The task was to set the biaxial strain in the (001) plane so that ZnSe (zinc blende) had a volume per atom of 22.883 Å³, within 0.020 Å³. Calculations with PET-MAD-S 1.6 in UPET answered it. Runs were possible only at 0, +0.75, +1.5 and +2.25 %.

First we tried 0 %. That gave 22.731 Å³. So far the result was too low. It is known that stretching a crystal usually gives it more volume. That pointed to +0.75 % as the next setting. The run gave 22.890 Å³. The result was close enough to the target of 22.883 Å³. The search ended after two runs.